Which of 12 crystals that contain potassium has a band gap of 0.8 eV, within 0.1 eV? Candidates are calculated one at a time with LDA in FLEUR MaX-R8.1. All structures used here had previously been relaxed with PBEsol. Known values of mean atomic mass for each candidate are given in the table.

```
candidate	structure	mean atomic mass (u)
K3BaSe2Cl	P4/mmm	64
RbKAlAgF6	F-43m	37
K2NaRhF6	Fm-3m	32
KDyTe2	R-3m	114
KLaSi4	Pmmm	48
KRh2P2	I4/mmm	61
KZnSb	P6_3mc	75
KAlAgF5	Pmmm	34
KAu3Se2	P-3m1	131
KLaTi2O6	Pmm2	37
KBr	rock salt	60
K2NbSbO6	P4/mmm	39
```

For crystals that contain potassium, earlier results indicate that the band gap is mostly smaller when the mean atomic mass is higher. This rule guided the next choice.

1. The first calculation is for KBr and gives 4.1 eV.
2. The result is too high, so a crystal with a higher mean atomic mass is chosen next: KAu3Se2, with 131 u. It gives 0.8 eV.

The search ends here, as this crystal fits the target. In total, two runs were made.